Finding the biaxial strain in the (001) plane that gives ZnHg2Pd (Pmm2) the wanted mean nearest-neighbour distance

Problem: at which biaxial strain in the (001) plane does the mean nearest-neighbour distance of ZnHg2Pd (Pmm2) reach 2.779 Å, to within 0.002 Å? We answer this with PBEsol calculations in VASP. Keep in mind that calculations are available only at -3, -1.5, 0, +1.5 and +3 %, so the answer has to be one of these settings.

The calculation at 0 % comes out at 2.772 Å. So far the result is too low. Recall that stretching a crystal usually moves its atoms apart. Following that, we try +1.5 % next and obtain 2.778 Å. That is close enough to the target of 2.779 Å, and the search ends after two runs.